# Finding the pressure that gives Ge6Te2Se3S (C2/m) a chosen lattice parameter b

At which pressure does the lattice parameter b of Ge6Te2Se3S (C2/m) come to 3.9988 Å? The tolerance is 0.0040 Å. To answer this, I ran r2SCAN calculations in GPAW. Runs are possible only at the following settings: 0, 1.5, 3 and 4.5 GPa.

A first run is made at 0 GPa. It gives 4.0251 Å.

So far the result is too high. Since pressure usually shortens the lattice parameters, the next setting should be 3 GPa. The run with 3 GPa gives 3.9702 Å.

A straight line through the last two runs reaches the target at about 1.4 GPa. The nearest available setting is 1.5 GPa. It gives 3.9982 Å.

The target of 3.9988 Å is met within the tolerance. The search took three runs.

All runs are collected in the following table. They appear in the order in which they were done.

<table>
<tr><th>pressure (GPa)</th><th>b (Å)</th></tr>
<tr><td>0</td><td>4.0251</td></tr>
<tr><td>3</td><td>3.9702</td></tr>
<tr><td>1.5</td><td>3.9982</td></tr>
</table>